Runs with PET-OMat-S in UPET 0.3.1 are used to find the share of Cs replaced by K that brings the volume per atom of Cs2LiLaCl6 (Fm-3m) to 31.498 Å³, within 0.090 Å³. Calculations are available only at 0, 25, 50, 75 and 100 %.

Starting at 0 %, the value is 31.883 Å³. At the first setting, which lies at one end of those available, the value is too high. It follows that the next candidate is 50 %. This run gives 31.049 Å³.

A linear estimate from the last two runs puts the target near 23 %. The closest available setting is 25 %, which gives 31.461 Å³. That lies close enough to the target of 31.498 Å³, and the search stops here.

For reference, the runs are listed below in the order they were made.

```
share replaced (%)  volume per atom (Å³)
0                                 31.883
50                                31.049
25                                31.461
```